This study searches for the strain along [001] under uniaxial stress that brings the volume per atom of HfWO4 (Cmmm) to 11.893 Å³, to within 0.005 Å³, using r2SCAN calculations in VASP 6.6.1. Runs can be performed at -3, -2, -1 and 0 %, and at no settings in between.

We start at -2 %, where the calculation yields 11.856 Å³. At this point the result is too low. It is known that stretching a crystal usually gives it more volume. This points the search toward -1 %, where the value is 11.890 Å³. The value is close enough to the target, and the search ends after two runs.